## Setting the distance to the site's neighbours of Zn2BeS3 (P3m1) by way of the share of Zn replaced by In

At which share of Zn replaced by In does the distance to the site's neighbours of Zn2BeS3 (P3m1) reach 2.5262 Å, within 0.0100 Å? Calculations with PBEsol in GPAW 26.7.0 should answer this. The choice is limited to 0, 5.56, 12.5 and 25 %. Settings in between can't be run.

A first run at 12.5 % comes out at 2.5533 Å.

That is too high. One run alone does not tell which way to go, so the next is at 0 %. It gives 2.2943 Å.

The target is crossed somewhere between 0 % and 12.5 %, so we try 5.56 %. The result is 2.5293 Å.

Good enough. The search is finished.

By interpolation between the runs, the exact target of 2.5262 Å would lie at about 5.49 %.